Calculations with PET-OMAD-S in UPET are used to determine the share of La replaced by Y at which LaSe (rock salt) has a lattice parameter a of 5.953 Å, within 0.020 Å. Runs can be carried out at 0, 25, 50, 75 and 100 %, and at no other settings.

Starting at 0 %, the calculation returns 6.020 Å. Because the opening run at the extreme end of the range already produced a value above the target, the search could move in one direction only. At 25 % the result was 5.945 Å. Since the target of 5.953 Å is met within the tolerance, the search stops here.